Which pressure brings the volume per atom of Si5Ge (P3m1) to 19.902 Å³, give or take 0.040 Å³? Runs with Tersoff in LAMMPS 22 Jul 2025 settle it. The available runs cover 0, 1, 2 and 3 GPa and nothing in between.

The search opens at 1 GPa, where the result is 20.224 Å³. It is known that pressure lowers the volume per atom. With the current value too high, the search moves to 3 GPa and obtains 19.832 Å³. The target lies between the results at 1 GPa and 3 GPa, so the next run goes to 2 GPa, between the two. It gives 20.023 Å³. The result for 2 GPa and the result for 3 GPa lie on either side of 19.902 Å³, and these two settings are neighbours, so nothing in between is available. Neither value is within the tolerance. The closest is 19.832 Å³, obtained with 3 GPa, and a straight line between the two results reaches the target at about 2.6 GPa.